Searching crystals that contain scandium for a target minimum direct gap

Which of these 9 crystals that contain scandium has a minimum direct gap of 0.83 eV, within 0.09 eV? The minimum direct gap is calculated for one candidate at a time with WC in GPAW.

Earlier calculations give the formation energy for each candidate:

```
candidate	structure	formation energy (eV/atom)
Sc4ZnCdO8	F-43m	-2.941
ScGa2InO6	R3	-2.230
ScAgS2	P3m1	-1.261
ScPSe2S2	C2	-0.764
ScPdSb	half-Heusler	-1.081
ScAsO4	Cmmm	-2.180
ScTaO4	Cmmm	-3.206
ScInN2	P3m1	-0.862
LuScO3	P3m1	-3.522
```

Among crystals that contain scandium, a higher formation energy has mostly gone with a smaller minimum direct gap in earlier results. That guides the choice here. First up is Sc4ZnCdO8, with a minimum direct gap of 3.03 eV. Since the result is too high, we turn to ScPSe2S2, which has a higher formation energy (-0.764 eV/atom). It gives 0.82 eV. That fits the target of 0.83 eV. The crystal is found after two runs.